For LiTaO3 (R3c), the biaxial strain in the (0001) plane is sought at which the mean nearest-neighbour distance equals 1.95 Å to within 0.01 Å. The calculations use PBEsol in VASP. The available settings are limited to -4.5, -3, -1.5 and 0 %, and no runs can be made at other values.

A first run is made at −3 %. It gives 1.92 Å. The value obtained is too low. Physically, stretching a crystal usually moves its atoms apart. The search accordingly proceeds to −1.5 %, with a result of 1.93 Å.

The last step went the right way but not far enough, so the next run is at 0 %. It gives 1.95 Å. The target is reached at 0 %, where the value is 1.95 Å.